# Finding a crystal with a set ionisation energy among films that contain mercury

We search 11 films that contain mercury for an ionisation energy of 5.154 eV, within 0.030 eV, running r2SCAN in the unnamed plane-wave code for one candidate at a time. From earlier calculations, the mean nearest-neighbour distance of each candidate is already known:

```
candidate           crystal structure    film  mean nearest-neighbour distance (Å)
Zn3Hg2SeS4(11-20)                 R3m   4.0 Å                                2.317
HgZnTe2(110)                    I-42d  11.1 Å                                2.661
ZnHg2Te3(010)                    Imm2  20.0 Å                                2.705
HgSO4(100)                     Pmn2_1   9.8 Å                                1.610
Mg2Hg2SeS3(11-20)                 R3m   6.3 Å                                2.436
Cd2Hg3Te3Se2(010)                  Cm   9.2 Å                                2.672
MgZnHgTe3(11-20)                 P3m1   6.7 Å                                2.686
ZnCd2Hg3Te3S3(010)                 Cm  13.0 Å                                2.517
InHgPSe(11-20)                    R3m   6.3 Å                                2.520
Ag2HgSiTe4(100)                 I-42m  15.7 Å                                2.614
Cd2HgSeS2(010)                     Cm   6.2 Å                                2.514
```

For films that contain mercury, earlier results show that the ionisation energy is mostly lower where the mean nearest-neighbour distance is larger. We let this guide the search.

1. The calculation for Mg2Hg2SeS3(11-20), our first candidate, gives an ionisation energy of 6.057 eV.
2. The value is above the target. A larger mean nearest-neighbour distance is therefore sought, and ZnHg2Te3(010) (2.705 Å) is calculated next, giving 5.154 eV.

The value is within the tolerance, so the search ends with this crystal after two runs.